The question is at which biaxial strain in the (001) plane the density of SnO2 (rutile) reaches 6.585 g/cm³, within 0.020 g/cm³. I answer it with PBEsol calculations in Quantum ESPRESSO. My calculations are restricted to the settings -1.5, 0, +1.5 and +3 %, so I cannot evaluate any value in between.

I start at 0 %. The result is 6.844 g/cm³. The result so far is too high. Since stretching a crystal usually lowers its density, I move to +3 %, which gives 6.575 g/cm³. With 6.575 g/cm³ at +3 %, the target of 6.585 g/cm³ is met. I needed two runs.